Of 11 crystals that contain aluminium, the aim was to identify one with an elastic constant C11 of 94 GPa, to within 9 GPa. The elastic constant C11 was obtained with PET-OMat-S in UPET 0.3.1, candidate by candidate.

Before the search, the volume per atom of every candidate was available from earlier work, and these values were tabulated as follows.

| candidate | structure | volume per atom (Å³) |
|---|---|---|
| Al3NiAg | P3m1 | 15.68 |
| AlGa3SbAs3 | P3m1 | 25.43 |
| TaAl10Cu | R-3 | 16.12 |
| AlNi4CuSe8 | F-43m | 19.08 |
| Al2GaTlSb4 | P-4m2 | 32.22 |
| AlInCo6N2 | P4/mmm | 10.87 |
| HfAl3Co4 | Im-3m | 12.70 |
| Al3GaB2N6 | P3m1 | 9.30 |
| Al2Cu3Ru3 | R-3m | 13.12 |
| TaAl6W | P4/mmm | 15.64 |
| ScAlP2 | R3m | 23.45 |

Among crystals that contain aluminium, earlier results had shown that a larger volume per atom was mostly accompanied by a lower elastic constant C11. I used this to choose the next candidate.

For the first candidate, AlNi4CuSe8, the calculation gave an elastic constant C11 of 108 GPa. To bring the value down, the search moved to a larger volume per atom: ScAlP2, with 23.45 Å³, gave 98 GPa. This was the crystal that had been sought, and the search ended there.